The problem is to find the number of layers at which the minimum direct gap of WTe2 (P6_3/mmc) reaches 1.01 eV, within 0.01 eV. Calculations with LDA in FLEUR are used to answer it. The crystal structures used here had previously been relaxed with rev-vdW-DF2. The search is restricted to the settings at which runs can be performed, namely 1, 2, 3 and 4 layers.

The first run, at 2 layers, gives 1.05 eV. This value is too high. One run alone cannot show which way to go, so we next calculate at 3 layers, with the result 1.03 eV. The last step went in the right direction but not far enough, so we go further, to 4 layers. This gives 1.01 eV. The result therefore meets the target within the tolerance. In total, three runs were needed.

The runs described above are collected in the following table, in the order in which they were carried out.

| layers | minimum direct gap (eV) |
|---|---|
| 2 | 1.05 |
| 3 | 1.03 |
| 4 | 1.01 |